Objective: one of 10 crystals that contain yttrium with a volume per atom of 16.66 Å³, to within 0.70 Å³. Method: PET-MAD-S 1.6 in UPET, one candidate per run.

Known values of mean atomic mass for all candidates are as follows.

| candidate | structure | mean atomic mass (u) |
|---|---|---|
| Y3InN4 | Pm-3m | 54.7 |
| YAl3N4 | Pm-3m | 28.2 |
| LuYO3 | P6_3/mmc | 62.4 |
| Ba4Y2ScInSe10 | Cm | 93.1 |
| Y2O3 | Pbcn | 45.2 |
| YAl2Ga4InN8 | Cm | 40.5 |
| Y3ScGa2N6 | Cm | 44.6 |
| YSc2In2N5 | R-3m | 47.8 |
| Y2PICl2 | Pmmm | 67.8 |
| YVO4 | I4_1/amd | 34.0 |

Among crystals that contain yttrium, previous calculations indicate that those with a higher mean atomic mass mostly have a larger volume per atom, which is used to select the next candidate. The search starts with YSc2In2N5: 12.43 Å³. The last value lies below the target. Moving to a higher mean atomic mass, LuYO3 (62.4 u) is calculated, and 14.57 Å³ is obtained. The value falls short of the target. Y2PICl2, whose mean atomic mass is higher at 67.8 u, is calculated next. It gives 29.35 Å³. The search ends without a match. Based on the results so far and the rule guiding the search, the sought crystal should have a mean atomic mass between 62.4 u and 67.8 u, but none of the untried candidates falls in this range. The closest result is that of LuYO3, with 14.57 Å³.